Take SrBiSbO6 (P312). Which pressure gives it a change in volume per atom of -16.170 %, to within 0.500 %? We'll find out by running PBEsol in the unnamed plane-wave code. The choices are 5, 10, 15 and 20 GPa. Those are the only settings we can run.

The first run is at 10 GPa, and it gives -9.753 %. The value is too high. To see which way it moves, we need a second run. At 20 GPa it's -16.074 %. That is inside the tolerance. We end the search after two runs.